## On the pressure required for a given basal-plane lattice thermal conductivity at 300 K of GaCuO2 (R-3m)

At what pressure does the basal-plane lattice thermal conductivity at 300 K of GaCuO2 (R-3m) reach 18.1 W/(m K), to within 0.3 W/(m K)? This question is addressed here by calculations with PET-OMAD-S in UPET. The set of settings at which calculations were possible is limited to 0, 2.5, 5 and 10 GPa.

The search begins at 0 GPa, where the value obtained is 13.0 W/(m K). A value that is too low at an extreme setting leaves only one direction open. Accordingly, 2.5 GPa was examined next, and it gave 14.3 W/(m K). A linear estimate from the last two runs places the target near 9.8 GPa. The closest setting that can be used is 10 GPa, and there the value is 18.2 W/(m K). This lies within the tolerance around the target of 18.1 W/(m K), and the search ends after three runs.